Which of 13 crystals of three elements has a volume per atom of 11.72 Å³, within 0.80 Å³? We calculate the volume per atom with PBE in CP2K, one candidate at a time.

We already know the mean atomic mass of all candidates. They are listed below.

```
candidate	structure	mean atomic mass (u)
TiPtSi2	Pmn2_1	75
PdPtSi2	Pmn2_1	89
TaNbAl6	P4/mmm	54
Al2Ni2Cu	P3m1	47
ZnCoO2	P3m1	39
MgZnO2	P-4m2	30
SrCuPt	Imma	115
Hf2SN2	Immm	83
MnCdTe2	I-42d	106
Mg4Te3Se	P-4m2	70
Hg2SeS	P-4m2	128
MgSn3S4	R-3m	64
LiVO3	C2/c	21
```

Earlier results for crystals of three elements show that those with a higher mean atomic mass mostly have a larger volume per atom. We use this to guide the choice. We start with Hg2SeS. Its volume per atom is 29.07 Å³. The result is above the target. We therefore pick a crystal with a lower mean atomic mass, TaNbAl6 (54 u), and get 15.99 Å³. Fitting a straight line through the last two results, the target lies near a mean atomic mass of 30 u. So we try MgZnO2, with a mean atomic mass of 30 u, and obtain 12.52 Å³. That meets the target of 11.72 Å³ within the tolerance, so this is the crystal we wanted.